### Search among crystals that contain titanium for a crystal with a given formation energy

Calculations with PBEsol in GPAW were run on one candidate at a time to find which of 8 crystals that contain titanium had a formation energy of −0.8466 eV/atom, within 0.1000 eV/atom. The following values of mean nearest-neighbour distance, one per candidate, came from earlier calculations.

| candidate | mean nearest-neighbour distance (Å) |
|---|---|
| Ba2TiSnO6 (Pmm2) | 2.13 |
| Zr2Ti2Si3Ge (Pm) | 2.55 |
| Ti2CuAg (P4mm) | 2.66 |
| Ti2Cu (I4/mmm) | 2.67 |
| HfTiN2 (P-6m2) | 2.17 |
| SrHfTiPbO6 (Pmm2) | 2.06 |
| Ti2AlCu (P2_1/m) | 2.62 |
| ZrTiO4 (Pmn2_1) | 1.89 |

In earlier results for crystals that contain titanium, a higher formation energy was mostly found where the mean nearest-neighbour distance was larger. This trend guided the search.

The first candidate was ZrTiO4, with a formation energy of −3.1882 eV/atom. Being too low, the value called for a crystal with a larger mean nearest-neighbour distance. Zr2Ti2Si3Ge, at 2.55 Å, was chosen and gave −0.8792 eV/atom. The tolerance was met with this crystal, and the search ended.